Which of the crystals of space group P4/mmm that contain oxygen has the wanted net spin moment per atom: work so far

This search covers 8 crystals of space group P4/mmm that contain oxygen. The aim is a net spin moment per atom of 0.19 μB, with a tolerance of 0.01 μB, and the net spin moment per atom is computed with LDA in SIESTA 5.4.2 for one candidate at a time. We did not relax the structures with the same method. They had been relaxed with PBE before these calculations.

Previous calculations supply the density of states near the Fermi level of each candidate. They are summarised in the following table.

| candidate | DOS within 0.2 eV of the Fermi level (states/eV per atom) |
|---|---|
| Ca2TiCrO6 | 0.31 |
| Ba2TiTaO6 | 0.23 |
| Ba2VSbO6 | 0.29 |
| NbRuPb2O6 | 0.37 |
| Sr2TiRuO6 | 0.39 |
| MnNiO2 | 0.73 |
| TiNbPb2O6 | 0.25 |
| BaSrRu2O6 | 0.67 |

We let earlier results guide the search. For crystals of space group P4/mmm that contain oxygen, those with a higher density of states near the Fermi level have mostly shown a larger net spin moment per atom.

1. For the first candidate, TiNbPb2O6, the result is 0.00 μB.
2. This falls short of the target. A candidate with a higher density of states near the Fermi level is needed, and Ca2TiCrO6, with a density of states near the Fermi level of 0.31 states/eV per atom, gives 0.19 μB.

That matches the target of 0.19 μB within the tolerance, and the search ends after two runs.